## Screening crystals of four elements by formation energy

Among 12 crystals of four elements, we looked for one with a formation energy of -0.8857 eV/atom, allowing 0.1000 eV/atom, and evaluated the candidates one by one with SevenNet-0 in SevenNet. From earlier calculations, the candidates have the following values of mean nearest-neighbour distance.

```
candidate,mean nearest-neighbour distance (Å)
ScAl2GaN4 (P4/mmm),2.0246
Sc2AlGaO6 (P-6m2),1.9541
SiGeSnO6 (Cc),1.7333
Ni3Pt2Si3Ge2 (P3m1),2.4026
ZrSiGe2O6 (P4/mmm),2.0027
Sr2ZrSnO6 (P4/mmm),2.2355
Sr3ZrHf2O9 (P4/mmm),2.2444
AlSbAsP (P3m1),2.5117
La2ScAlO6 (P4/mbm),2.0695
AlAgRhRu (F-43m),2.6939
Al4Ga4P7N (Cm),2.2712
Ba2SrHf3O9 (Cmmm),2.2571
```

The choice is guided by earlier results for crystals of four elements, in which a larger mean nearest-neighbour distance mostly came with a higher formation energy.

The search began with La2ScAlO6, with a result of -3.4251 eV/atom. As this falls short of the target, we moved to AlAgRhRu, a crystal with a larger mean nearest-neighbour distance (2.6939 Å), which gives -0.0695 eV/atom. The last two results, taken on a straight line, call for a mean nearest-neighbour distance near 2.5420 Å, and the best match remaining, AlSbAsP with 2.5117 Å, gives -0.2033 eV/atom. The result exceeds the target, so the next choice was Ni3Pt2Si3Ge2, with its smaller mean nearest-neighbour distance of 2.4026 Å. It gives -0.2233 eV/atom. The value is above the target, and the next candidate therefore has a smaller mean nearest-neighbour distance. For Ba2SrHf3O9, with 2.2571 Å, the result is -3.4140 eV/atom. A linear estimate from the last two results points to a mean nearest-neighbour distance of about 2.3724 Å. Among those left, Al4Ga4P7N (2.2712 Å) is closest, with a result of -0.4788 eV/atom. Taken together, the results so far and the rule guiding the search place the wanted crystal at a mean nearest-neighbour distance between 2.2571 Å and 2.2712 Å, but none of the remaining untried candidates falls in that range. The closest result was that of Al4Ga4P7N, at -0.4788 eV/atom, so the search ends here after six runs without a match.